To find a crystal among 11 crystals that contain germanium whose density is 11.00 g/cm³, within 0.20 g/cm³, we run PBE calculations in GPAW for one candidate at a time. Below we list the mean atomic mass of all candidates, which is already known.

```
candidate	structure	mean atomic mass (u)
TiNbGe4	F222	71.88
Zr3Ge3N8	R3	43.12
Si3GeSn4	Pmm2	78.97
Si3Ge8Sn3	Cm	72.96
VWSi2Ge2	Cmmm	72.70
ZrSi4GeN8	I-4	27.73
Zn2AuGe2	Ccc2	94.60
Si3GeC2	I-4m2	30.15
PdPtGe2	P2_1/c	111.69
Hf2TiSi4Ge	Pm	73.73
SiGe	Pm	50.36
```

In earlier results for crystals that contain germanium, the mean atomic mass and the density mostly rise together, those with a higher mean atomic mass having a higher density. We follow this trend in choosing. Starting with Si3GeC2, we obtain 3.71 g/cm³. This is too low, so we turn to a crystal with a higher mean atomic mass: PdPtGe2, with 111.69 u. It gives 11.10 g/cm³. This crystal is the one we were looking for, found after two runs.